The question is at which pressure the lattice parameter c of RuO4 (C2/c) reaches 7.816 Å, within 0.030 Å. It is answered by rev-vdW-DF2 calculations in VASP 6.6.1. Runs can be performed at the following settings only: 0, 2, 4 and 6 GPa.

A first run at 0 GPa gives 8.408 Å.

It is known that pressure usually shortens the lattice parameters. With the current value too high, the search was therefore moved to 2 GPa, which gave 8.110 Å.

The last two runs are joined by a straight line, which meets the target at about 4.0 GPa. The nearest setting, 4 GPa, gives 7.942 Å.

Linear estimation from the last two runs points to about 5.5 GPa, so 6 GPa is used as the nearest setting. This yields 7.820 Å.

The result lies close enough to the target, and no further runs are needed. In total, four runs were made.